Finding the strain along [100] under uniaxial stress that gives Mn9Fe2Pt (P4/mmm) its target volume per atom

We want the strain along [100] under uniaxial stress at which the volume per atom of Mn9Fe2Pt (P4/mmm) comes to 10.317 Å³, give or take 0.009 Å³, and we are finding it with LDA in GPAW 26.7.0. The available settings are -3, -1.5, 0, +1.5 and +3 %, and nothing in between can be run.

The first run, at -1.5 %, gives 10.359 Å³. Our current value is too high, and stretching a crystal usually gives it more volume. That tells us which side to search, so the next setting was -3 %, giving 10.321 Å³. This meets the target of 10.317 Å³ within the tolerance, and the search is finished.